**Screening crystals of space group P3m1 for a target minimum direct gap**

The search covers 11 crystals of space group P3m1 and stops at one whose minimum direct gap is 0.97 eV, within 0.06 eV. Calculations use TPSS in VASP, one candidate per run. The following table lists the formation energy for each candidate, taken from earlier calculations.

| candidate | formation energy (eV/atom) |
|---|---|
| MgCd2Se2S | -0.815 |
| ZrSiC2 | -0.097 |
| AlSbAsP | -0.110 |
| TiSiC2 | -0.191 |
| Al3As2P | -0.536 |
| HfSiC2 | -0.146 |
| AlInAsP | -0.336 |
| Al5InN6 | -1.155 |
| B6Sb5P | 0.336 |
| Cs3SbAsBr9 | -1.243 |
| Al2Ga3InP6 | -0.432 |

In crystals of space group P3m1, the minimum direct gap is mostly smaller when the formation energy is higher, as earlier results show. The search uses this trend to pick candidates.

For ZrSiC2, the first candidate, the result is 0.87 eV.

The result lies below the target. Next is TiSiC2, whose formation energy of -0.191 eV/atom is lower, and the calculation gives 0.99 eV.

With this value inside the tolerance, the crystal is the one sought, and the workflow finishes after two runs.